# Finding a chosen maximum gap near the Fermi level among point defects in crystals that contain gallium

Among 11 point defects in crystals that contain gallium, one is wanted with a maximum gap near the Fermi level of 0.78 eV, give or take 0.04 eV. The maximum gap near the Fermi level comes from r2SCAN+D4 calculations in the unnamed plane-wave code, run for one candidate at a time. Earlier calculations already give the distance to the site's neighbours for every candidate, as listed here.

| candidate | crystal structure | defect | mean distance to neighbours (Å) |
|---|---|---|---|
| Ga2S3 | Cc | As-doped, cell of 40 atoms | 2.417 |
| AgGaS2 | I-42d | 6.25% In | 2.454 |
| AlGaCu2S4 | I-42m | Br-doped, cell of 32 atoms | 2.668 |
| GaInCuAgTe4 | I-4 | 20% Hg | 2.800 |
| Ga3InSe4 | P2_1/m | Hg-doped, cell of 32 atoms | 2.625 |
| AlGaInP3 | P3m1 | Cd-doped, +1% biaxial strain in the (0001) plane, cell of 24 atoms | 2.520 |
| GaCuTe2 | I-42d | Cd-doped, cell of 40 atoms | 2.778 |
| Ga2TeSe | R3m | Cl-doped, −0.5% biaxial strain in the (0001) plane, cell of 28 atoms | 2.611 |
| GaN | zinc blende | Cl-doped, cell of 32 atoms | 2.456 |
| Ga2TeSe2 | I4_1md | Bi-doped, cell of 30 atoms | 2.710 |
| AlGa2SbAs2 | P3m1 | 5.56% Zn | 2.509 |

For point defects in crystals that contain gallium, earlier results point to a simple pattern: the distance to the site's neighbours and the maximum gap near the Fermi level tend to move in opposite directions. A larger distance to the site's neighbours mostly means a smaller maximum gap near the Fermi level, and the choice follows from that.

The search starts with Cl-doped GaN, which gives 1.66 eV. That is above the target. Next comes Bi-doped Ga2TeSe2, with a larger distance to the site's neighbours of 2.710 Å, and it gives 0.82 eV. That matches 0.78 eV within the tolerance, so this crystal is the one sought, found after two runs.